We want the pressure that brings the longitudinal speed of sound of BeO (wurtzite) to 12.5 km/s, with a tolerance of 0.1 km/s. To find it, we run calculations with PBEsol in Quantum ESPRESSO at several settings. Only the settings 0, 5, 10 and 20 GPa are open to us, so we work with these.

We start at 0 GPa. The result is 11.9 km/s.

We began at one end of the range and got a value below the target. The search can only continue in one direction now. Trying 10 GPa gives 12.2 km/s.

A straight line through the last two runs reaches the target at about 20.0 GPa. The nearest available setting is 20 GPa, and it gives 12.6 km/s.

The run at 20 GPa gives 12.6 km/s, which meets the target of 12.5 km/s. In all, the search needed three runs.

All of the runs so far are collected in the following table, listed in the order they were made.

```
pressure (GPa),longitudinal speed of sound (km/s)
0,11.9
10,12.2
20,12.6
```